**Matching a required shear modulus within crystals of space group Cm**

Candidates: 12 crystals of space group Cm. The shear modulus of each is calculated in turn with PBEsol in the unnamed plane-wave code until one reaches 46.7 GPa within 6.0 GPa.

For each candidate, volume per atom is already available from earlier calculations:

| candidate | volume per atom (Å³) |
|---|---|
| V2Mo2Si7Ge | 13.1 |
| Ga3BSb3N | 21.5 |
| W2PN3 | 10.9 |
| Mg2Cd3Te3Se2 | 30.9 |
| MgZn4S2O3 | 14.5 |
| AlGa2In3As2P4 | 23.5 |
| Sc3AlGaInN6 | 10.6 |
| ZrHf3Si8 | 16.0 |
| Ga3InTe2S4 | 26.7 |
| Co4SiGe3 | 12.5 |
| Si3Ge2Sn | 23.0 |
| AlGaIn2As4 | 25.3 |

Within crystals of space group Cm, earlier results link a larger volume per atom to a lower shear modulus in most cases. The selection relies on this. Ga3InTe2S4 is calculated first. Its shear modulus is 16.4 GPa. The last value is too low. Moving to a smaller volume per atom, the next candidate is Si3Ge2Sn, with 23.0 Å³. It gives 47.9 GPa. The target of 46.7 GPa is met by this crystal, and the search stops here.